The target is a minimum direct gap of 0.56 eV within 0.08 eV. Candidates are 10 crystals of space group R3m, calculated successively with r2SCAN in VASP 6.6.1. Geometries come from an earlier relaxation with PBEsol.

For guidance, the mean atomic mass of each candidate is listed:

| candidate | mean atomic mass (u) |
|---|---|
| Y3Sc3InN7 | 43.89 |
| Cd4HgSe2S3 | 90.44 |
| YScAl2N4 | 30.48 |
| Al2AsP | 39.96 |
| GeSiC2 | 31.18 |
| InAlN2 | 42.45 |
| In5As4P | 90.48 |
| Rb2SeI3Cl3 | 81.88 |
| Al6GaP7 | 32.03 |
| Al3InAs2P2 | 50.94 |

For crystals of space group R3m, earlier results link a higher mean atomic mass mostly to a smaller minimum direct gap. This guides the selection.

We start with Al2AsP, whose minimum direct gap comes out as 2.61 eV. This is too high, so a crystal with a higher mean atomic mass follows: In5As4P (90.48 u), giving 0.28 eV. The linear estimate is a mean atomic mass of about 84.41 u. Rb2SeI3Cl3, whose mean atomic mass is 81.88 u, comes nearest and gives 1.73 eV. From a straight line through the last two points, the target lies at a mean atomic mass near 88.82 u. We calculate Cd4HgSe2S3 (90.44 u) and obtain 0.57 eV. Cd4HgSe2S3 satisfies the target of 0.56 eV, giving 0.57 eV.